Aim of this series: the biaxial strain in the (0001) plane giving MnS (R-3m) a volume per atom of 16.62 Å³ within 0.03 Å³, found from runs with PBEsol in GPAW. The runs were limited to 0, +1.2, +2.4 and +3.6 %. No other settings were possible.

The series began at 0 %, with a result of 15.99 Å³. Since the value was too low and stretching a crystal usually gives it more volume, the setting was moved to +2.4 %. That run gave 16.40 Å³.

From a straight line through the last two points, the target lay at about +3.7 %. At +3.6 %, the nearest available setting, the result was 16.60 Å³. This result was close enough to the target of 16.62 Å³, within the tolerance, and the search was finished.